Out of 11 crystals of space group P2_1 that contain oxygen, we want the one with a volume per atom of 14.7 Å³, within 0.2 Å³. Calculations use PBE+U in VASP 6.6.1 and treat one candidate at a time.

For each candidate we already have the mean atomic mass, which is shown here.

```
candidate   mean atomic mass (u)
Mn2WSO7                     39.8
V2Cr3O8                     29.7
LiFeP2O7                    21.5
NaScCrO4                    26.3
Sr2CrAl3O8                  31.2
VZnTlO4                     55.0
LiMnOF3                     22.5
Ca2Fe2SiO7                  27.7
LiCrP2O7                    21.2
SrV2MnO7                    32.4
MnI3O9                      44.6
```

Previous results for crystals of space group P2_1 that contain oxygen indicate that the volume per atom is mostly larger when the mean atomic mass is higher. That helps us choose among the candidates. Our first candidate, LiMnOF3, gives 11.4 Å³. The result is below target, so Mn2WSO7, with a higher mean atomic mass of 39.8 u, is next. It gives 15.4 Å³. That is too high, so the next candidate has a lower mean atomic mass: SrV2MnO7, with 32.4 u. It gives 14.6 Å³. The search ends here, since this is the crystal we wanted.